### Exercise: finding a target effective hole mass among crystals of space group Pm

In this exercise, the effective hole mass of 11 crystals of space group Pm is calculated one candidate at a time, using SCAN in VASP, until one comes within 0.050 mₑ of 0.556 mₑ. The geometries come from an earlier relaxation with r2SCAN.

For each candidate the minimum direct gap is known from earlier work, and the values are shown below.

\begin{tabular}{lr}
\hline
candidate & minimum direct gap (eV) \\
\hline
NaCuH2S2 & 1.91 \\
TaNb2AsO10 & 1.11 \\
NaAgH2S2 & 2.02 \\
Cd2Ag4GeSnS8 & 0.80 \\
Si3Ge3N8 & 3.82 \\
Si5SnN8 & 3.64 \\
HfSi5N8 & 3.47 \\
MgZnCd2O4 & 0.88 \\
ZrHfGe2O8 & 4.56 \\
Zn2TeSe & 1.34 \\
Mg4TeS3 & 2.67 \\
\hline
\end{tabular}

To guide the choice, we rely on earlier results for crystals of space group Pm: where the minimum direct gap is larger, the effective hole mass is mostly larger as well.

Our first candidate, Mg4TeS3, gives 0.676 mₑ. The value lies above the target, and the next choice is therefore NaAgH2S2, with a smaller minimum direct gap of 2.02 eV. Its result is 0.958 mₑ. This result for NaAgH2S2 goes against the rule of thumb, moving away from the target. The minimum direct gap is evidently not the only factor, so the search goes on. Since the value is too high, we try TaNb2AsO10, whose minimum direct gap is smaller at 1.11 eV. The result is 1.712 mₑ. Against expectation, the result for TaNb2AsO10 is further from the target. This shows that the minimum direct gap alone does not determine the outcome. We continue the search. To bring the value down, we pick a crystal with a smaller minimum direct gap: Cd2Ag4GeSnS8, at 0.80 eV. This gives 0.427 mₑ. From a straight line through the two most recent results, we need a minimum direct gap of about 0.83 eV. MgZnCd2O4, with 0.88 eV, is the closest of the remaining candidates and gives 0.564 mₑ. That is within the tolerance, so the search ends here after five runs.